The runs below search for the biaxial strain in the (0001) plane that gives WMoSe2S2 (P-6m2) a mean nearest-neighbour distance of 2.491 Å, allowing 0.002 Å either way. They were done with PBE+D3(BJ) in the unnamed code. The data set contains runs for 0, +1.2, +2.4 and +3.6 %, and for no other settings.

A first run is made at 0 %. It gives 2.469 Å. So far the value is too low. It is known that stretching a crystal usually moves its atoms apart. This points to +2.4 % as the next setting, and the run there gives 2.485 Å.

A linear estimate from the last two runs gives about +3.3 %. The next run is therefore at +3.6 %, the nearest available setting, and the result is 2.494 Å. The search stops here without a setting that fits. The neighbouring settings +2.4 % and +3.6 % give results on both sides of 2.491 Å, but both are outside the tolerance. The closer of the two is +3.6 %, with 2.494 Å. A straight line between them suggests about +3.2 % as the point where the target would be met.